**The biaxial strain in the (001) plane needed for a set density of Pt5Mo (Cm)**

Goal: the biaxial strain in the (001) plane at which Pt5Mo (Cm) has a density of 19.48 g/cm³, within 0.02 g/cm³. Calculations with LDA in VASP. Runs are possible only at 0, +1, +2 and +3 %.

Beginning at 0 %: 19.94 g/cm³. The value is too high. Since stretching a crystal usually lowers its density, the next setting is +2 %, which gives 19.63 g/cm³.

By a linear estimate the target lies at about +3.0 %. Next run at +3 %, the nearest setting: 19.49 g/cm³. This is within tolerance, and the search ends after three runs.